The strain along [001] under uniaxial stress at which the volume per atom of MnCo4Ni3 (P-4m2) reaches 11.186 Å³, within 0.005 Å³, is sought here by calculations with MEAM in LAMMPS. The settings considered here are restricted to -1, 0, +1 and +2 %.

Starting at 0 %, the calculation gives 11.156 Å³. It is known that stretching a crystal usually gives it more volume. With the current value too low, the calculation was therefore repeated at +1 %, which yielded 11.189 Å³. The result is therefore sufficiently close to the target of 11.186 Å³, and no further runs were needed.